# Finding the thickness of a film with (100) faces that gives Co2SeC (Pmn2_1) a chosen density of states near the Fermi level

Using AM05 in SIESTA 5.4.2, we look for the thickness of a film with (100) faces that brings the density of states near the Fermi level of Co2SeC (Pmn2_1) to 0.557 states/eV per atom, within 0.020 states/eV per atom. Note the two steps: the structures were relaxed with PBE, and the properties were calculated afterwards with a different method. The set of allowed settings is limited to 4.2, 5.6, 7 and 8.3 Å.

As a starting point, we take 7 Å. The result is 0.606 states/eV per atom. This is too high, and a single run does not show which way to go. So a second run is made at 4.2 Å. It gives 1.060 states/eV per atom. Since the last step went the wrong way, the next run is at 8.3 Å, on the other side. The result is 0.551 states/eV per atom. With this result close enough to 0.557 states/eV per atom, the search ends after three runs.